The biaxial strain in the (0001) plane is sought at which the in-plane stress of ZnCdO2 (R3m) comes to -0.715 GPa, to within 0.200 GPa. Runs use PET-OMat-S with UPET. The answer is limited to the computed settings, which are -1, -0.5, +0.5 and +1 %.

A first calculation at +1 % yields 1.495 GPa. The last result is too high. As more stretching needs more tensile stress, the next candidate is -0.5 %, whose run gives -0.805 GPa. The result lies within the tolerance, and the search stops here. By interpolation between runs, -0.715 GPa corresponds to roughly -0.441 %.